Using PBE+D3(BJ) in GPAW, we look through 12 crystals that contain gallium one by one for a density of 4.625 g/cm³, within 0.070 g/cm³. We already have the mean atomic mass for all the candidates. It is given in the table below.

```
candidate,structure,mean atomic mass (u)
AlGaO3,Pmn2_1,28.94
Ga4Te3S3,Cm,75.79
Ga3Te2S,C2/m,82.74
Ga8Te2Se3S3,P3m1,71.63
Ga2Te2Se,R-3m,94.72
GaAlN2,R3m,31.18
GaIn2SeS3,P3m1,67.79
GaCuBr4,P2/m,75.48
Ga2In2Se3S,P3m1,79.76
Ga3AlN4,P3m1,36.52
AlGa2P2N,P3m1,40.40
Ga2SeS,P-6m2,62.62
```

In earlier work on crystals that contain gallium, the density has generally been higher where the mean atomic mass is higher, so we pick candidates with that in mind.

1. For AlGa2P2N, the first candidate, the calculated density is 3.862 g/cm³.
2. The value falls short of the target, which points to a higher mean atomic mass. The next candidate is GaIn2SeS3, with 67.79 u, giving 4.568 g/cm³.

That makes this the crystal we were after, and the search is complete.